The task is to find the biaxial strain in the (0001) plane at which the volume per atom of Te (P3_121) reaches 32.170 Å³, within 0.070 Å³. We answer it with PBE+D3(BJ) calculations in CP2K. Here the available settings are 0, +1.2, +2.4 and +3.6 %, and results exist for no others.

The search opens with a run at +2.4 %, which gives 33.094 Å³.

We know that stretching a crystal usually gives it more volume. With the value so far too high, this tells us to continue with 0 %, and that run yields 32.162 Å³.

This is within the tolerance, so the search ends here after two runs.

By interpolation between the runs, the exact target of 32.170 Å³ corresponds to about +0.02 %.